Which of 10 crystals of space group C2/m has a minimum direct gap of 3.1 eV, within 0.1 eV? The minimum direct gap is calculated for one candidate at a time, with PBEsol in CP2K 2026.2. Earlier calculations provide the formation energy of all candidates. They are collected in the table below.

```
candidate	formation energy (eV/atom)
Pb3Te2Se	-0.4240
NaTi2BiO6	-2.4017
Cd2As2O7	-1.1489
Cd2P2O7	-1.9227
Cd2Sb2O7	-1.0455
KHgSe	-0.6747
Sr2SO5	-2.3202
V2CdO6	-2.1325
Cs2BiSbTe4	-0.5700
MgAs2O6	-1.3596
```

For crystals of space group C2/m, earlier results link a higher formation energy with a smaller minimum direct gap in most cases. The choice of the next candidate followed this rule.

KHgSe is calculated first. Its minimum direct gap comes out as 0.7 eV. The value is too low. The search moves to a lower formation energy. NaTi2BiO6, with -2.4017 eV/atom, gives 3.0 eV. This crystal is therefore the one sought.